Crystals of three elements: locating a target maximum zone-centre phonon frequency without LO shift

The target is a maximum zone-centre phonon frequency without LO shift of 290 cm⁻¹, within 20 cm⁻¹, among 11 crystals of three elements. Each candidate is calculated in turn with PBEsol, using VASP. Below, the bulk modulus of each candidate is given as found in earlier calculations.

```
candidate,structure,bulk modulus (GPa)
Ti2PdSi2,P4/mbm,169.5
LaNbO3,cubic perovskite,204.0
Hf2TiN3,I4/mmm,285.2
TaNbMo2,Cmmm,238.0
Y4As2Se3,P-6m2,60.5
ZrTiSi,P-62m,146.2
Ni2BiAs,P-6m2,125.3
KLi2Sb,Heusler,26.5
RuWN,P4/nmm,359.8
In3AsP2,Imm2,62.8
CaMg2Bi2,P-3m1,38.3
```

Within crystals of three elements, earlier results link a higher bulk modulus to a higher maximum zone-centre phonon frequency without LO shift in most cases, which guides the choice of candidates.

For Hf2TiN3, the first candidate, the calculation gives 633 cm⁻¹. With the result too high, In3AsP2 is chosen for its lower bulk modulus of 62.8 GPa. It returns 322 cm⁻¹. The last two points, taken on a straight line, suggest a bulk modulus of about 39.9 GPa. The best remaining match is CaMg2Bi2, with 38.3 GPa, and its result is 234 cm⁻¹. A straight line through the last two results puts the target at a bulk modulus of about 53.9 GPa. Of the remaining candidates, Y4As2Se3 comes nearest (60.5 GPa) and gives 246 cm⁻¹. For a target of 290 cm⁻¹, the results and the search rule narrow the bulk modulus to the range from 60.5 GPa to 62.8 GPa. No remaining candidate lies in that range. The nearest value found belongs to In3AsP2: 322 cm⁻¹.